Calculations with revPBE in GPAW 26.7.0 were used to find the pressure that brings the lattice parameter a of SiGePb2C4 (P3m1) to 3.3865 Å within 0.0060 Å. Calculations are available only at 0, 5, 10 and 15 GPa.

The first run, at 0 GPa, gives 3.4730 Å.

The result is too high. The side of the next step is fixed by the fact that pressure usually shortens the lattice parameters, and the run at 10 GPa gave 3.3880 Å.

This is within the tolerance, and the search ends after two runs.